The question is which of these 10 films with (110) faces that contain tellurium has an ionisation energy of 4.41 eV, within 0.05 eV. The ionisation energy is calculated with PBEsol in Quantum ESPRESSO, one candidate at a time.

For each candidate, the mean nearest-neighbour distance from earlier calculations is as follows.

\begin{tabular}{lrrr}
\hline
candidate & crystal structure & film & mean nearest-neighbour distance (Å) \\
\hline
BaPbTe2(110) & – & 10 Å, Pb at the surface & 3.1959 \\
CaTe(110) & – & 9 Å, Ca at the surface & 3.0463 \\
ZnTe(110) & zinc blende & 8.6 Å & 2.5881 \\
BaCaTe2(110) & – & 10 Å, Ca at the surface & 3.1794 \\
SnPbTe2(110) & P4/mmm & 6.4 Å & 2.9438 \\
BaSrTe2(110) & – & 10 Å, Sr at the surface & 3.2682 \\
BeTe(110) & zinc blende & 17.8 Å & 2.4063 \\
SrTe(110) & rock salt & 7.0 Å & 3.2537 \\
CaZnTe2(110) & – & 9 Å, Zn at the surface & 2.8163 \\
ZnCdTe2(110) & I-42d & 4.5 Å & 2.6155 \\
\hline
\end{tabular}

Earlier results for films with (110) faces that contain tellurium show that those with a larger mean nearest-neighbour distance mostly have a lower ionisation energy. That guides the choice of the next candidate. For ZnTe(110), the first candidate, the result is 5.18 eV. The last result lies above the target. Going to a larger mean nearest-neighbour distance, the choice is CaTe(110) with 3.0463 Å, giving 4.43 eV. The value is acceptably close to 4.41 eV, which makes this crystal the answer.